## Adjustment of biaxial strain in the (001) plane to reach a chosen volume per atom for W3MoTe4Se4 (Pm)

For W3MoTe4Se4 (Pm), the biaxial strain in the (001) plane is sought at which the volume per atom comes to 23.651 Å³, with a tolerance of 0.070 Å³. Each run uses r2SCAN+D3(BJ) as implemented in VASP. The available runs are restricted to the settings -3, -1.5, 0, +1.5 and +3 %.

A first calculation at 0 % gives 24.051 Å³. It is known that stretching a crystal usually gives it more volume. With the present value too high, the appropriate next setting is −1.5 %, and it gives 23.648 Å³. With this result the target of 23.651 Å³ is met within the tolerance, and the search ends. The setting for exactly 23.651 Å³, interpolated between the runs, is about −1.49 %.